Looking through crystals of three elements for the right density

My goal was to find, among 12 crystals of three elements, one whose density comes to 6.08 g/cm³ within 0.20 g/cm³. I ran rev-vdW-DF2 calculations in Quantum ESPRESSO for one candidate at a time.

For guidance I used the known mean atomic mass of each candidate, given in this table.

```
candidate  structure  mean atomic mass (u)
Sb2Te2Se         R3m                 115.5
Bi2Sb2Se3       R-3m                 128.3
PTeF           P-6m2                  59.2
Bi2Sb2O3        R-3m                 101.4
Al4GeC2          R3m                  29.2
AgPO3            R3m                  37.4
Sb4SeS          P3m1                  99.7
W2Te3Se        P-6m2                 138.2
NbMoSe4        P-6m2                  84.1
PbSnS2           R3m                  97.5
TaSnS4          P2/m                  71.3
Al2PN           Amm2                  24.7
```

Among crystals of three elements, a higher mean atomic mass has mostly gone with a higher density in earlier results. I let that steer which candidate to try.

1. First up was AgPO3, at 4.53 g/cm³.
2. That was too low. I tried TaSnS4 next, with a mean atomic mass of 71.3 u, which is higher, and found 5.39 g/cm³.
3. Joining the last two results with a straight line, I expected the target at a mean atomic mass of roughly 98.5 u. So I took PbSnS2 (97.5 u) and got 5.12 g/cm³.
4. PbSnS2 went the wrong way, contrary to what I expected from its mean atomic mass. So mean atomic mass is only part of the picture, and I continued. As the last result was too low, the search moved to a higher mean atomic mass and took Bi2Sb2Se3 (128.3 u), giving 7.19 g/cm³.
5. Following a straight line through the last two results, the target lies at a mean atomic mass of about 111.8 u. The nearest crystal left is Sb2Te2Se (115.5 u), and its result was 6.25 g/cm³.

That makes this the crystal I was after, matching 6.08 g/cm³ closely enough.